We want the density of ScTiN2 (P4/mmm) at 4.88 g/cm³, within 0.01 g/cm³. Calculations with PET-OMat-S in UPET tell us which pressure achieves this. Runs are available at 0, 5, 10 and 15 GPa and at no other setting, so the answer must be one of these.

The first run, at 15 GPa, gives 5.08 g/cm³.
The value so far is too high. Since pressure raises the density, we move to 5 GPa, which gives 4.89 g/cm³.
We are now within the tolerance, so no further run is needed. The search takes two runs in total.